The task is to pick out, from 11 crystals of four elements, a crystal whose volume per atom is 14.558 Å³ within 0.600 Å³. Candidates are run one after another with r2SCAN in VASP 6.6.1.

Known mean atomic mass for all candidates:

<table>
<tr><th>candidate</th><th>mean atomic mass (u)</th></tr>
<tr><td>Zn2AlCuTe4 (I-42m)</td><td>91.5</td></tr>
<tr><td>BaSr3Ni4O8 (Imm2)</td><td>47.7</td></tr>
<tr><td>Mg2AlCuSe4 (I-42m)</td><td>56.9</td></tr>
<tr><td>Ba2ScNbO6 (Pmm2)</td><td>50.9</td></tr>
<tr><td>Sn4TeSeS2 (I-4m2)</td><td>93.2</td></tr>
<tr><td>TiGeSnC (P3m1)</td><td>62.8</td></tr>
<tr><td>Al4SbAs2P (I-4)</td><td>51.3</td></tr>
<tr><td>Ba2ZrPbO6 (I4/m)</td><td>66.9</td></tr>
<tr><td>MgZnW2N4 (Imm2)</td><td>64.2</td></tr>
<tr><td>La2Pd4AsP3 (Amm2)</td><td>87.1</td></tr>
<tr><td>Y2AlBN4 (Cm)</td><td>34.0</td></tr>
</table>

Past results for crystals of four elements: where the mean atomic mass is higher, the volume per atom is mostly larger too. Choosing candidates on that basis.

1. Started with Sn4TeSeS2. Its volume per atom comes out at 27.332 Å³.
2. Result above target. Next candidate Al4SbAs2P, whose mean atomic mass of 51.3 u is lower. It gives 23.738 Å³.
3. The value is too high, so the next pick has a lower mean atomic mass. BaSr3Ni4O8, with 47.7 u, gives 14.378 Å³.

This crystal meets the target of 14.558 Å³. Search ended after three runs.